At which thickness of a film with (100) faces does the density of states near the Fermi level of BaAl4 (I4/mmm) reach 0.38 states/eV per atom, to within 0.01 states/eV per atom? Calculations with r2SCAN in VASP are used to find out. The calculations use structures that had previously been relaxed with PBEsol. Runs are possible at 6.8, 9, 11.3 and 13.6 Å and at no other settings.

The first run, at 9 Å, gives 0.43 states/eV per atom. Too high, then. Since one run alone does not indicate the direction, we make a second at 6.8 Å and obtain 0.60 states/eV per atom.

Since the last step took us the wrong way, the next run is on the other side, at 13.6 Å. It yields 0.33 states/eV per atom. Between 9 Å and 13.6 Å the value passes through the target. A run at 11.3 Å, within that range, gives 0.38 states/eV per atom. The value lies inside the tolerance, so the search finishes with four runs.